**Finding the strain along [11-20] under uniaxial stress that gives Ti2ReMoS8 (P3m1) a set density**

At which strain along [11-20] under uniaxial stress does the density of Ti2ReMoS8 (P3m1) come to 4.91 g/cm³, within 0.01 g/cm³? We find out with PBE+D3(BJ) in GPAW. We can run the calculation only at 0, +1.2, +2.4 and +3.6 %.

The first run, at 0 %, gives 4.96 g/cm³. Here stretching a crystal usually lowers its density. Our result is too high, so +1.2 % is the sensible next step. It yields 4.94 g/cm³.

One step more in the same direction: +3.6 %. The result is 4.88 g/cm³. Fit a straight line to the last two points. It predicts the target at about +2.4 %. At +2.4 %, the nearest setting, we obtain 4.91 g/cm³. This meets the target of 4.91 g/cm³. The search ends.